The aim is to identify which of 8 crystals that contain zirconium has a formation energy of −1.35 eV/atom, to within 0.10 eV/atom. The formation energy is calculated with r2SCAN+D3(BJ) in the unnamed code, one candidate at a time. The following table lists the volume per atom of the candidates, taken from earlier calculations.

| candidate | structure | volume per atom (Å³) |
|---|---|---|
| Zr3HfO8 | Pmm2 | 12.71 |
| Zr3O2 | R-3c | 14.21 |
| ZrSe2 | P4_2/nmc | 23.74 |
| Zr2TiTe6 | C2/m | 29.59 |
| ZrTeSe | P-3m1 | 28.14 |
| Zr3HfO8 | Pm-3m | 10.85 |
| Zr3HfO8 | P-4m2 | 11.14 |
| Zr2Hf3Se7S3 | P3m1 | 24.46 |

For crystals that contain zirconium, previous results suggest that the volume per atom and the formation energy tend to rise together: those with a larger volume per atom mostly have a higher formation energy. This serves as a guide in the present search. The first candidate is Zr3HfO8 (Pm-3m), with a formation energy of −3.75 eV/atom. The result is below the target, which points to a crystal with a larger volume per atom. For ZrTeSe, with a volume per atom of 28.14 Å³, the value obtained is −1.31 eV/atom. The deviation from the target lies within the tolerance. This crystal is accordingly the one sought, found after two runs.